For TaMo3CN3 (P3m1), the aim is a density of 12.2 g/cm³, within 0.3 g/cm³. The share of Mo replaced by W is varied, and each setting is calculated with PBE in VASP 6.6.1. Runs can be carried out at 0, 33.3, 66.7 and 100 %, and at no other setting.

A first run at 100 % gives 15.5 g/cm³. The first run used an extreme setting, and its value was too high. Only settings on one side therefore remain. The next run uses 33.3 %. It gives 12.1 g/cm³. This result is within the tolerance. No further run is needed.